For SiC (zinc blende), we look for the thickness of a hydrogen-capped film with (110) faces that gives an electron affinity of 2.45 eV (within 0.03 eV). Calculations with PBE+D3(BJ) in CP2K 2026.2 will tell us. Our choice is limited to 6.2, 7.7, 9.3 and 10.8 Å. Any other setting is outside what we can compute.

The first run is at 7.7 Å. It gives 2.86 eV. The result lies above the target. One run gives no direction, so we test 6.2 Å. That gives 2.46 eV. This is within the tolerance, and the search ends. In total we made two runs.